Crystals that contain sulfur screened for formation energy

The question is which of 10 crystals that contain sulfur has a formation energy of -1.39 eV/atom, within 0.05 eV/atom. I calculated the formation energy for one candidate at a time, with PET-OMat-S+D3(BJ) in UPET 0.3.1.

I looked up the volume per atom for each candidate in earlier calculations. The table below lists them.

```
candidate   structure  volume per atom (Å³)
CdS          wurtzite                 25.22
Ga2In2Se3S       P3m1                 26.10
As4Se3S3           Cm                 22.02
Zn3HgSeS3         R3m                 21.72
ZrHfSi2S2        Imma                 16.35
ZrHfSnS6         P3m1                 21.98
Hf2SN2          P-3m1                 14.00
TaIrS4         Pmn2_1                 18.64
CsInS3         P2_1/c                 31.84
Au3SbS3           R3c                 21.39
```

For crystals that contain sulfur, earlier results link the two properties. Those with a larger volume per atom mostly have a higher formation energy. I picked candidates on that basis.

As4Se3S3 came first. Its formation energy is -0.16 eV/atom.

Too high, so I picked Hf2SN2, whose volume per atom is smaller at 14.00 Å³. Its result is -1.94 eV/atom.

The linear estimate from the last two results points to a volume per atom near 16.48 Å³. The closest remaining candidate is ZrHfSi2S2, with 16.35 Å³. Its result is -1.36 eV/atom.

That matches the target of -1.39 eV/atom. The search ends with this crystal, after three runs.